The question is which of 12 crystals that contain nitrogen has an elastic constant C33 of 320.59 GPa, within 20.00 GPa. The elastic constant C33 is calculated with PET-OMat-S in UPET 0.3.1, for one candidate at a time. For each candidate, the volume per atom is already known from earlier calculations. The following table gives these values.

```
candidate  structure  volume per atom (Å³)
Al5Ga2N7         R3m                10.964
V2GaNiN       P4/mmm                11.736
Hf2CrN3       I4/mmm                10.956
HfCdN2      I4_1/amd                12.914
AlB3P2N2        P3m1                10.081
B4AsPN2          R3m                 9.332
LaMgBN        P4/nmm                15.864
Ga5As4N          R3m                21.325
Ga7P5N2          R3m                18.181
Nb4VN5         P-6m2                10.645
La2AsN          P3m1                29.456
Ge5SnN8          I-4                12.291
```

Among crystals that contain nitrogen, the volume per atom and the elastic constant C33 mostly move in opposite directions. So a larger volume per atom points to a lower elastic constant C33. This guides the next choice.

1. LaMgBN is the first candidate. Its elastic constant C33 is 185.90 GPa.
2. This is too low. So the next candidate should have a smaller volume per atom. It is V2GaNiN, with a volume per atom of 11.736 Å³. It gives 266.47 GPa.
3. The value is too low. So the search moves to a smaller volume per atom. The next candidate is AlB3P2N2 (10.081 Å³), which gives 444.51 GPa.
4. On a straight line through the last two points, the target lies at a volume per atom of about 11.233 Å³. Al5Ga2N7, with 10.964 Å³, is nearest among those left. Its result is 408.15 GPa.

No crystal met the target. The search rule and the computed values together suggest a volume per atom of 10.964 Å³ to 11.736 Å³. Every untried candidate lies outside this range. In total, four runs were made. The closest result was 266.47 GPa, obtained for V2GaNiN.